# Selection of a crystal with a given density from crystals of two elements

The question is which of 10 crystals of two elements has a density equal to 2.79 g/cm³ to within 0.30 g/cm³. Candidates are calculated one after another with PBEsol, using VASP 6.6.1.

Candidates and their known mean atomic mass:

```
candidate     structure  mean atomic mass (u)
K3Ba              Fm-3m                 63.66
InSb3              R-3m                120.03
RbSr3             Fm-3m                 87.08
PdTe          NiAs type                117.01
InH           CsCl type                 57.91
AlNi          CsCl type                 42.84
ZnS           CsCl type                 48.72
HgPt             P4/mmm                197.84
Sr2Ir      antifluorite                122.49
Si5Ge              P3m1                 35.51
```

Earlier results for crystals of two elements show that those with a higher mean atomic mass mostly have a higher density. This guides the choice of candidates.

The search begins with PdTe, which gives 9.25 g/cm³. The value is too high. ZnS, with its lower mean atomic mass of 48.72 u, is calculated next and yields 5.24 g/cm³. Above target. Selecting a lower mean atomic mass: Si5Ge, mean atomic mass 35.51 u, result 2.88 g/cm³. This crystal is the one sought, and the search ends.